**Determination of the share of Ge replaced by Si at which GeC (rock salt) attains a given shear modulus**

For GeC (rock salt), the shear modulus depends on the share of Ge replaced by Si. The aim is to find the setting that gives 105.07 GPa within a tolerance of 4.00 GPa, and MACE-MPA-0 calculations in MACE are used for this. Only a limited set of settings is available for the calculations, namely 0, 25, 50, 75 and 100 %.

The search is begun at 25 %, where 116.77 GPa is found.
The value exceeds the target, but one run does not show which way to go. A further run at 75 % is made, and 161.79 GPa is obtained.
The change went the wrong way, and the search is turned around. At 0 %, a value of 98.15 GPa is found.
The search is ended without success. Although 105.07 GPa is bracketed by the results for 0 % and 25 %, both lie outside the tolerance. The best available setting is 0 %, with 98.15 GPa, while interpolation suggests that the target would be reached at about 9 %.

All runs described above are listed below in the order in which they were carried out.

| share replaced (%) | shear modulus (GPa) |
|---|---|
| 25 | 116.77 |
| 75 | 161.79 |
| 0 | 98.15 |